## Finding the biaxial strain in the plane normal to [001] at which PtS2 (CdI2 type) reaches a target pressure

To find out at which biaxial strain in the plane normal to [001] the pressure of PtS2 (CdI2 type) equals −1.8 GPa to within 0.4 GPa, a series of PBEsol calculations was run in the unnamed plane-wave code. Only the settings -3, -2.5, -2, -1.5, -1, -0.5, +0.5, +1, +1.5, +2, +2.5 and +3 % were available for the runs.

The search begins at +3 %, where the result is −5.4 GPa. Physics gives a clear hint here: stretching a crystal lowers the pressure in it. With the value too low, the next setting to try was +1.5 %, and it produced −2.8 GPa.

From a linear estimate based on the last two runs, the target should be reached at about +0.92 %. Running at the nearest available setting, +1 %, gives −1.9 GPa. This is close enough to the target of −1.8 GPa, so the search ended after three runs.